The aim was to find the strain along [001] under uniaxial stress that brings the density of Sb2Se3 (Pnma) to 6.135 g/cm³, within 0.005 g/cm³. The calculations used PET-OMat-S+D3(BJ) in UPET. Calculations are available only at -4.5, -3, -1.5 and 0 %.

We started at −1.5 % and obtained 6.080 g/cm³. So far the result is too low. It is known that stretching a crystal usually lowers its density. The search therefore moves to −3 %. There the value is 6.111 g/cm³.

A linear estimate from the last two runs places the target near −4.2 %. We used the nearest available setting, −4.5 %, and obtained 6.138 g/cm³. This lies within the tolerance of the target value. No further runs are needed.